This search looks among 11 crystals of space group P3m1 that contain arsenic for one with a lattice parameter a of 4.44 Å, within 0.04 Å. Candidates are calculated one by one with PBEsol in SIESTA. The mean atomic mass is known for all candidates. It is listed below.

```
candidate,mean atomic mass (u)
In3SbAs2,102.68
Al3AsP2,36.30
Ga2InAs2P,72.51
GaB2As2P,45.36
In3AsN2,74.57
AlB2As2P,38.24
AlGaSbAs,73.35
Al3In3As2N4,52.61
InB2As2P,52.88
In2SbAs,106.58
Ga6As5P,68.66
```

Earlier results for crystals of space group P3m1 that contain arsenic show a trend. Those with a higher mean atomic mass mostly have a larger lattice parameter a. We use this to guide the choice.

For Ga2InAs2P, the first candidate, the calculated lattice parameter a is 4.08 Å. Since the value is too low, we move to a higher mean atomic mass. The candidate is In2SbAs (106.58 u), which gives 4.46 Å. This crystal meets the target. The search took two runs.